The aim is to find the strain along [001] under uniaxial stress at which PtSn4 (Ccce) has a density of 9.463 g/cm³, to within 0.010 g/cm³. Calculations use PBEsol in the unnamed plane-wave code. Runs are possible only at -3, -1.5, 0, +1.5 and +3 %, so the answer is limited to these settings.

At 0 %, the first result is 9.492 g/cm³. The value so far is too high. Since stretching a crystal usually lowers its density, the next run moves to +3 %. It gives 9.337 g/cm³.

The results at 0 % and +3 % bracket the target. A run at +1.5 %, between the two, yields 9.422 g/cm³. Neither 0 % nor +1.5 % meets the tolerance, although the target of 9.463 g/cm³ lies between their results and the two settings are neighbours. The closest result is 9.492 g/cm³, from 0 %. Drawing a straight line between both results gives about +0.6 % for the target.

Table of runs to date, in the order performed:

| strain (%) | density (g/cm³) |
|---|---|
| 0 | 9.492 |
| 3 | 9.337 |
| 1.5 | 9.422 |